The in-plane stress of ZrHfS4 (P-3m1) was to be brought to -2.2 GPa, within 0.3 GPa, by choosing the biaxial strain in the (0001) plane. Each run used MACE-MPA-0+D3(BJ) in MACE. Runs were possible only at -1.6, -0.8, +0.8 and +1.6 %.

A first calculation at +1.6 % returned 2.7 GPa.

The value so far was too high. Since more stretching needs more tensile stress, the next run used -0.8 %, which gave -1.5 GPa.

The last step went the right way but not far enough, so the next run was at -1.6 %. It gave -3.1 GPa.

The search ended without a match. Neighbouring settings -1.6 % and -0.8 % bracketed -2.2 GPa, yet both missed the tolerance. -0.8 % came nearest with -1.5 GPa, and a straight line between the two results crossed the target near -1.15 %.